At which strain along [100] under uniaxial stress does the transverse strain of K2TaNbO6 (P4mm) reach −0.259 %, within 0.050 %? You answer this with PET-MAD-S 1.6 calculations in UPET. For this task, you pick your runs from -1.5, -0.75, +0.75 and +1.5 % and from nothing else.

You start at −0.75 % and obtain 0.223 %.

The current value is too high. From physics we know that a crystal that is stretched in one direction usually shrinks across it, so +0.75 % is the sensible next choice. It yields −0.225 %.

That meets the target within the tolerance. The search ends here, after two runs.